## A scan over the biaxial strain in the (0001) plane to reach a wanted mean nearest-neighbour distance for ScAlBi2O6 (R3)

Our aim is a mean nearest-neighbour distance of 2.0276 Å for ScAlBi2O6 (R3), within 0.0010 Å. The setting to vary is the biaxial strain in the (0001) plane, and each run is a PBEsol calculation in VASP. Runs can be done at 0, +1, +2 and +3 %, but not at any setting in between or beyond.

A first calculation at +3 % yields 2.0426 Å. The value we have is too high, and we know that stretching a crystal usually moves its atoms apart. That points us to +1 %. This run gives 2.0270 Å. That is close enough to the target of 2.0276 Å, so the search ends after two runs.